## Finding the biaxial strain in the (001) plane at which PtRu5 (Pmmn) reaches a target density

Here the biaxial strain in the (001) plane is varied until the density of PtRu5 (Pmmn) comes to 14.26 g/cm³, allowing 0.02 g/cm³ either way. Each run is a PBEsol calculation in VASP. Runs can be set up at -0.75, 0, +0.75 and +1.5 %, but not at any setting other than these.

The first run, at +1.5 %, gives 13.99 g/cm³.

The value so far is too low. Since stretching a crystal usually lowers its density, the next setting to try is +0.75 %, which gives 14.13 g/cm³.

A linear estimate based on the last two runs suggests +0.05 %. The closest setting is 0 %, and the calculation there gives 14.27 g/cm³.

That falls within the tolerance around the target, which ends the search.